Selection by density within a set of crystals that contain calcium

Using rigid-ion Morse in LAMMPS 22 Jul 2025, we calculated the density for one candidate at a time in order to find which of 8 crystals that contain calcium reaches 3.497 g/cm³ within 0.070 g/cm³.

The mean atomic mass of every candidate is known in advance and is given in the following table.

```
candidate  structure  mean atomic mass (u)
Ca3ZnO4         R-3m                    31
Ca3ZnO4        P-6m2                    31
CaMgO2         Fd-3m                    24
CaZn2O3       I4/mmm                    36
CaCr2O4       spinel                    30
BaCaO2         P-6m2                    52
Ca2GeO4       I4/mmm                    31
CaSi2O5         C2/c                    22
```

Earlier data for crystals that contain calcium suggest that the mean atomic mass and the density vary together: where the mean atomic mass is higher, the density is mostly higher as well. The choice of candidates followed this pattern. For the first candidate, Ca2GeO4, the calculation gave 4.383 g/cm³. With the result above the target, the search moved to CaSi2O5, whose mean atomic mass is lower at 22 u, and obtained 3.480 g/cm³. The calculation for CaSi2O5 gave 3.480 g/cm³, which satisfies the target of 3.497 g/cm³. In total, two runs were required.